At which pressure does the volume per atom of Li5BrCl4 (I4/mmm) reach 14.505 Å³, to within 0.200 Å³? We answer this with PBEsol calculations in the unnamed plane-wave code. The set of possible settings is limited to 0, 4, 8, 12 and 16 GPa.

The first run, at 0 GPa, gives 17.010 Å³. So far the result is too high, and pressure lowers the volume per atom. That points to 4 GPa as the next setting. It gives 15.434 Å³. From the last two runs, a linear estimate places the target at about 6.4 GPa. At 8 GPa, the nearest available setting, we obtain 14.393 Å³. This result is close enough to 14.505 Å³, so we stop here.